The question was at which biaxial strain in the (100) plane the density of Al5AgWMo (P4/mmm) would be 7.002 g/cm³, with a tolerance of 0.010 g/cm³. It was answered by runs with PET-MAD-S 1.6 in UPET. At no setting other than 0, +1.2, +2.4 and +3.6 % was a run possible.

The run at +3.6 % came first and gave 6.859 g/cm³.

It was known that stretching a crystal usually lowers its density. As the value was too low, +2.4 % was chosen next, and it gave 6.925 g/cm³.

A linear estimate from the last two runs gave about +1.0 %, and the calculation was therefore made at +1.2 %, the nearest setting, yielding 6.997 g/cm³.

This was within the tolerance, and the search ended.

The runs were entered in the following table in the order in which they were performed.

| strain (%) | density (g/cm³) |
|---|---|
| 3.6 | 6.859 |
| 2.4 | 6.925 |
| 1.2 | 6.997 |